We want to find the strain along [010] under uniaxial stress that brings the transverse strain of Ba2TiOF6 (Cc) to 0.5 %, give or take 0.1 %, using PBEsol in Quantum ESPRESSO. Runs can be done at -3, -1.5, +1.5 and +3 %, but not at any setting in between or beyond.

Our starting point is +1.5 %, which gives -0.5 %.

So far the value is too low. Since a crystal that is stretched in one direction usually shrinks across it, the next setting to try is -1.5 %, which gives 0.5 %.

This result is close enough, so no further runs are needed.